We want to find, among 14 crystals of space group I4/mmm, one with a Young's modulus of 86 GPa, give or take 10 GPa. Candidates are calculated one after another with PET-MAD-S 1.6 in UPET.

We already have the volumes per atom of all the candidates from earlier work:

| candidate | volume per atom (Å³) |
|---|---|
| Ti3MoC4 | 10.2 |
| Al | 15.9 |
| TaPd8 | 15.1 |
| CaCu2 | 17.9 |
| Ta3NbC4 | 11.1 |
| Ti2N2O | 14.2 |
| LaAl8Cu4 | 15.5 |
| Bi2Cl5F | 36.1 |
| YSc2InAs4 | 22.5 |
| ZnCdSn6Te8 | 30.9 |
| BaSrBi | 41.4 |
| Zn3Br4F2 | 24.2 |
| Hf4RuN5 | 11.4 |
| YSc2InP4 | 20.6 |

Among crystals of space group I4/mmm, a larger volume per atom has mostly gone with a lower Young's modulus in earlier results. We use this to choose the next candidate.

Starting with Ta3NbC4, the result is 352 GPa. The result is too high. Choosing a larger volume per atom, we take Bi2Cl5F, whose volume per atom is 36.1 Å³, and get 40 GPa. From a straight line through the last two results, the volume per atom we want is about 32.4 Å³. The nearest remaining candidate is ZnCdSn6Te8 (30.9 Å³), giving 54 GPa. The last two results, taken on a straight line, reach the target at a volume per atom of approximately 19.0 Å³. The candidate closest to this value is CaCu2 (17.9 Å³), for which the result is 68 GPa. Too low, then, so we look for a smaller volume per atom and pick Al (15.9 Å³). The result is 83 GPa. This is the crystal we were looking for, so the search ends here.